**Matching a wanted band gap among crystals that contain phosphorus**

The question is which of 11 crystals that contain phosphorus reaches a band gap of 2.195 eV, within 0.070 eV. We answer it by calculating one candidate after the other with G0W0@PBE in ABINIT. We did not relax the structures with the same method: that step had already been done with PBE.

For every candidate the mean atomic mass is known beforehand, and we list it below.

| candidate | mean atomic mass (u) |
|---|---|
| Al3SbAsP (P3m1) | 51.43 |
| K2Ca2AsP (P4mm) | 44.04 |
| AlP (zinc blende) | 28.98 |
| Li3LaAsP (P3m1) | 44.27 |
| InP (zinc blende) | 72.90 |
| RbPb2PBr2 (P-6m2) | 115.11 |
| GaP (wurtzite) | 50.35 |
| SrMg2P2 (P-3m1) | 39.64 |
| Li3LaBiP (P3m1) | 66.61 |
| Cs2Na2PBr (P4mm) | 70.45 |
| Li3LaSbP (P3m1) | 52.08 |

For crystals that contain phosphorus, earlier results suggest that mean atomic mass and band gap mostly move in opposite directions. A candidate with a higher mean atomic mass is therefore likely to have a smaller band gap, and we choose accordingly. The search opens with Li3LaSbP. Its band gap is 0.552 eV. Too low, then, and so the next candidate should have a lower mean atomic mass. We take AlP (28.98 u) and find 2.366 eV. The last two results, joined by a straight line, reach the target at a mean atomic mass of roughly 31.16 u. SrMg2P2, with 39.64 u, is the nearest candidate left, and its result is 2.343 eV. Too high, then, and so the next candidate should have a higher mean atomic mass. We take K2Ca2AsP (44.04 u) and find 2.073 eV. With four runs completed, the search has found nothing, and it is worth seeing why it stops. The rule guiding the search, applied to the results so far, calls for a mean atomic mass between 39.64 u and 44.04 u when aiming at 2.195 eV. No untried candidate falls between those values. The closest we came was 2.073 eV, for K2Ca2AsP.